Searching crystals that contain tin for a target mean nearest-neighbour distance

The task is to pick out, from 9 crystals that contain tin, one with a mean nearest-neighbour distance of 2.419 Å within 0.020 Å. The candidates are calculated singly with r2SCAN in VASP.

The table gives the known mean atomic mass of each candidate.

| candidate | mean atomic mass (u) |
|---|---|
| In4Ni3Sn (P4mm) | 94.26 |
| HfPtSn (half-Heusler) | 164.09 |
| MnRu2Sn (Heusler) | 93.95 |
| Be2GeSnSb4 (I-4) | 87.05 |
| Ge2Sn2Te3Se (Cm) | 105.56 |
| Ge3Sn4C (P-43m) | 88.09 |
| VSnS4 (Cmmm) | 49.65 |
| Cu3AuPd2Sn6 (R3) | 109.39 |
| HgSn5Se6 (C2/m) | 105.66 |

Among crystals that contain tin, a higher mean atomic mass has mostly gone with a larger mean nearest-neighbour distance in earlier results, so that is our guide here.

The first candidate is Ge2Sn2Te3Se, and it gives 2.828 Å.

The value is too high, so we went for VSnS4, which has a lower mean atomic mass of 49.65 u. It gives 2.408 Å.

This is the one we were looking for, found after two runs.